Target: a density of 5.8 g/cm³ for Al6CuIr (P-6m2), to within 0.1 g/cm³, by varying the pressure. Calculations were done with PBE in GPAW. We can carry out calculations at 0, 2.5, 5 and 10 GPa, and at no other settings.

The run at 0 GPa comes out at 5.5 g/cm³.
Because pressure raises the density, a result that is too low calls for a move towards 2.5 GPa. That run gives 5.6 g/cm³.
The change was in the right direction but too small, so the next run is at 5 GPa, giving 5.8 g/cm³.
That meets the tolerance, and the search finishes after three runs.